**Which of the crystals that contain sulfur has the wanted maximum atomic spin moment**

The question is this. Which of 16 crystals that contain sulfur has a maximum atomic spin moment of 2.20 μB, within 0.10 μB? The maximum atomic spin moment is calculated for one candidate at a time, with PBE in CP2K. Each structure had first been relaxed with a different method, PBEsol. For each candidate, the density of states near the Fermi level has already been calculated. We collect these values here.

```
candidate  structure  DOS within 0.2 eV of the Fermi level (states/eV per atom)
Sr2VSnS6       P-3m1                                                        0.3
InCo3BiS2       R-3m                                                        0.4
TiCrAgS4        P2/m                                                        0.1
NiCu2SnS4        I-4                                                        0.6
RhMoS2O2        Cmmm                                                        0.7
VAlS3            R32                                                        0.5
BaVS3       P6_3/mmc                                                        0.7
Hf2TiS6         Immm                                                        0.4
CrRhS2O2        Cmmm                                                        0.5
Cr3S4           C2/m                                                        0.5
LaCrAsS       P4/nmm                                                        0.2
YCrAsS        P4/nmm                                                        0.2
Ba2VSiS6       P-3m1                                                        0.4
HfVS4          P-4m2                                                        0.5
La2MnNiS6      Fm-3m                                                        0.3
NaVS2           R-3m                                                        1.0
```

Earlier results for crystals that contain sulfur show a pattern. Those with a higher density of states near the Fermi level mostly have a smaller maximum atomic spin moment. This guides the choice of candidates.

First, La2MnNiS6 is calculated. Its maximum atomic spin moment is 3.21 μB. The result lies above the target. We therefore turn to a crystal with a higher density of states near the Fermi level: VAlS3, at 0.5 states/eV per atom. Its value is 2.24 μB. The result matches the target of 2.20 μB. This crystal is the one sought.